Problem: among 9 crystals that contain germanium, find one with a minimum direct gap within 0.020 eV of 0.582 eV. Method: TPSS, in VASP 6.6.1, calculating one candidate after another. These calculations start from structures that had already been relaxed with r2SCAN+rVV10. We already know the mean atomic mass of all candidates:

<table>
<tr><th>candidate</th><th>mean atomic mass (u)</th></tr>
<tr><td>GeBiSbTe4 (R3m)</td><td>130.54</td></tr>
<tr><td>GeS (Pnma)</td><td>52.34</td></tr>
<tr><td>GeSe (Pnma)</td><td>75.80</td></tr>
<tr><td>Ge2Sn2Se3S (Pm)</td><td>81.46</td></tr>
<tr><td>GeBi2Se4 (R3m)</td><td>115.21</td></tr>
<tr><td>GeSb2Te3Se (Pm)</td><td>111.13</td></tr>
<tr><td>SiGe4C3 (Pmm2)</td><td>44.33</td></tr>
<tr><td>GeSb4Te6S (P-3m1)</td><td>113.11</td></tr>
<tr><td>GeTe (Pnma)</td><td>100.11</td></tr>
</table>

We can be guided by a trend seen before in crystals that contain germanium: those with a higher mean atomic mass mostly have a smaller minimum direct gap.

1. Starting with GeBiSbTe4, we find a minimum direct gap of 0.561 eV.
2. Too low. We therefore choose GeBi2Se4, whose mean atomic mass is lower (115.21 u), and find 0.401 eV.
3. Contrary to the rule of thumb, GeBi2Se4 takes us further from the target. Other factors besides the mean atomic mass must play a role, and we carry on. Since the value is too low, we look for a lower mean atomic mass. GeTe, at 100.11 u, gives 0.578 eV.

We have found the crystal we were looking for, which ends the search.